### Searching crystals that contain nitrogen for a target maximum zone-centre phonon frequency without LO shift

Goal: a maximum zone-centre phonon frequency without LO shift of 453 cm⁻¹, within 20 cm⁻¹, among 11 crystals that contain nitrogen. Candidates are calculated singly with PET-OMat-S in UPET 0.3.1. Previous calculations supply the mean nearest-neighbour distance for all candidates. They are collected in the following table.

| candidate | mean nearest-neighbour distance (Å) |
|---|---|
| GaInAsN (Cm) | 2.1893 |
| Hf5TiN6 (P2/m) | 2.2344 |
| Cr2WMoN2 (P4mm) | 2.0467 |
| YIn2N3 (P-3m1) | 2.3852 |
| ZnSi2GeN4 (I-4) | 1.8741 |
| ZrTaCN (P4/mmm) | 2.2590 |
| TaVCN (P4/mmm) | 2.1315 |
| In2BN3 (P6_3mc) | 1.8697 |
| TaNb5N6 (Pmm2) | 2.2374 |
| SiGe5N8 (Pm) | 1.8194 |
| MgSc2N (P6_3/mmc) | 2.4816 |

Earlier results hold a useful trend for crystals that contain nitrogen. Their maximum zone-centre phonon frequencies without LO shift mostly fall as their mean nearest-neighbour distances rise, so a larger mean nearest-neighbour distance points to a lower maximum zone-centre phonon frequency without LO shift, and this guides the choice. We start with SiGe5N8 and obtain 909 cm⁻¹. Above the target: the next choice is ZrTaCN, with a larger mean nearest-neighbour distance of 2.2590 Å, giving 580 cm⁻¹. From a straight line through the two latest results, the target lies at a mean nearest-neighbour distance of roughly 2.4287 Å. We take YIn2N3, with 2.3852 Å, and obtain 538 cm⁻¹. Too high, so we move to a larger mean nearest-neighbour distance. For MgSc2N, with 2.4816 Å, the result is 464 cm⁻¹. The match is within the tolerance, so the search over crystals is complete.